The aim is a density of 3.72 g/cm³ for Al4Sb2AsP (Cm), within 0.01 g/cm³, and the strain along [001] under uniaxial stress needed for it is determined by calculation (r2SCAN, VASP). Calculations can be carried out only at the following settings: -3, -1.5, 0, +1.5 and +3 %.

A first run was made at -1.5 %, giving 3.78 g/cm³. With the value so far being too high, the search is moved towards +1.5 %, because stretching a crystal usually lowers its density. This run gives 3.72 g/cm³. The search was completed after two runs: +1.5 % gives 3.72 g/cm³, which meets the target.